We searched for the pressure at which GaP (R-3m) had a lattice parameter a of 3.75 Å, allowing a deviation of 0.01 Å. All runs used PBEsol in GPAW 26.7.0. We restricted ourselves to 0, 4, 8 and 12 GPa, because no calculations could be carried out at any other setting.

As a starting point we chose 0 GPa. The result was 3.86 Å. At this point the value was too high. We knew that pressure usually shortens the lattice parameters, so we chose 4 GPa as the next setting, on the side that this pointed to. It gave 3.80 Å.

We drew a straight line through the last two results. It crossed the target at about 7.3 GPa, so we ran the nearest available setting, 8 GPa, and got 3.75 Å. That result fell within the tolerance of the target, and we ended the search after three runs.